### A crystal with a set electron affinity, sought among films that contain oxygen

Target: an electron affinity of 2.3 eV, within 0.1 eV, among 12 films that contain oxygen. Each candidate is calculated in turn with PBE in CP2K.

Known band gap of the candidates, from previous calculations:

| candidate | crystal structure | film | band gap (eV) |
|---|---|---|---|
| AlPO4(100) | I-4 | 7.6 Å | 3.67 |
| Y2ScNbO7(010) | Cm | 4.8 Å | 3.25 |
| VInO4(010) | P2/c | 11.5 Å | 1.63 |
| Y2Si2O7(110) | C2/m | 16.1 Å | 4.28 |
| TiO2(100) | P4_2/mnm | 11.5 Å | 2.01 |
| ZnWO4(001) | P2/c | 10.0 Å | 3.31 |
| HgWTeO6(100) | P-42_1m | 8.0 Å | 2.21 |
| LaAgO2(11-20) | R-3m | 7.7 Å | 2.40 |
| ScNbO4(001) | I4_1/a | 5.3 Å | 3.70 |
| LiTaO3(0001) | R-3 | 14.5 Å | 4.54 |
| HfGeO4(001) | I4_1/a | 5.2 Å | 3.18 |
| LaTaO4(100) | I-4m2 | 10.0 Å | 2.23 |

The choice was guided by earlier results for films that contain oxygen: where the band gap is larger, the electron affinity is mostly smaller.

A first calculation, for AlPO4(100), gives 4.7 eV. Too high. Next comes LiTaO3(0001), whose band gap is larger (4.54 eV). Result: 2.3 eV. This crystal is the one sought, and the search ends.